Using MACE 0.3.16 with MACE-MPA-0, candidates among 15 crystals of space group F-43m are calculated one by one until one has a longitudinal speed of sound of 6.633 km/s, within 0.200 km/s.

Each candidate already has a calculated mean nearest-neighbour distance. These are:

| candidate | mean nearest-neighbour distance (Å) |
|---|---|
| AlCoCuRh | 2.542 |
| NbFeCoSi | 2.508 |
| Mg4TiSiO8 | 1.853 |
| ZnIn4CuO8 | 2.098 |
| MgZnIn4O8 | 2.094 |
| Ta4AlTe4Se4 | 2.578 |
| TiCo4W | 2.483 |
| Al4FeHgSe8 | 2.547 |
| Si8Ge7C | 2.278 |
| Al4CdCuO8 | 1.957 |
| MnCoRuSi | 2.512 |
| KBaHfNbO6 | 2.218 |
| CsRbPtCl6 | 2.662 |
| In2AsP | 2.612 |
| TiAlFeCo | 2.518 |

For crystals of space group F-43m, earlier results link a larger mean nearest-neighbour distance with a lower longitudinal speed of sound in most cases. Candidates are picked with this in mind.

Beginning with Al4FeHgSe8 gives 4.234 km/s.

The result lies below the target. The next candidate therefore has a smaller mean nearest-neighbour distance: KBaHfNbO6, at 2.218 Å, which gives 6.769 km/s.

That matches. Search done after two runs.